The aim was a density of 5.87 g/cm³ for ZrTiSi2Ge2 (P2), to within 0.01 g/cm³, by adjusting the biaxial strain in the (001) plane. The calculations used r2SCAN in GPAW. No settings other than -1, -0.5, 0, +0.5 and +1 % can be used for the runs.

At +0.5 %, the calculation gives 5.78 g/cm³.
Because stretching a crystal usually lowers its density, and the current value is too low, the appropriate next step is −0.5 %. The run there gives 5.87 g/cm³.
With the result inside the tolerance, the search stops at this point.